# Which strain along [111] under uniaxial stress gives HfN (rock salt) the wanted density

To find the strain along [111] under uniaxial stress that gives HfN (rock salt) a density of 13.96 g/cm³ within 0.01 g/cm³, I ran vdW-DF3-opt1 calculations in Quantum ESPRESSO. We can only run the calculations at -0.8, 0, +0.8 and +1.6 %.

At 0 %, the first run gives 13.99 g/cm³.

The value so far is too high. Since stretching a crystal usually lowers its density, the next run was +0.8 %, which gave 13.95 g/cm³.

The result is within the tolerance. The search is finished after two runs.